Target: a band gap of 0.39 eV for AlInAs2 (P-4m2), within 0.01 eV. The setting varied is biaxial strain in the (001) plane, and each run uses PBE in CP2K. Calculations are restricted to -1.2, 0, +1.2 and +2.4 %, with no values in between.

The first run, at 0 %, gives 0.43 eV. As the value is too high and the direction is not yet known, the next run is at +2.4 %. It yields 0.35 eV. By a linear estimate the target lies at about +1.2 %. The nearest setting is +1.2 %, and it returns 0.39 eV. This is within the tolerance, so the search ends.

Each run mentioned above appears in the following table, earliest first.

| strain (%) | band gap (eV) |
|---|---|
| 0 | 0.43 |
| 2.4 | 0.35 |
| 1.2 | 0.39 |